The aim is to find the biaxial strain in the (0001) plane at which the density of SnS2 (CdI2 type) reaches 4.445 g/cm³, within 0.006 g/cm³. Calculations with PBE+D3(BJ) in the unnamed plane-wave code answer this. The set of possible settings was limited to -0.8, 0, +0.8 and +1.6 %.

The starting point is 0 %. It gives 4.484 g/cm³.

The value obtained so far is too high. Since stretching a crystal usually lowers its density, the search moves to +1.6 %. This run gives 4.413 g/cm³.

A linear estimate from the last two points puts the target near +0.88 %. We run at +0.8 %, the closest setting available. The result is 4.447 g/cm³.

The tolerance is met, and the search stops after three runs.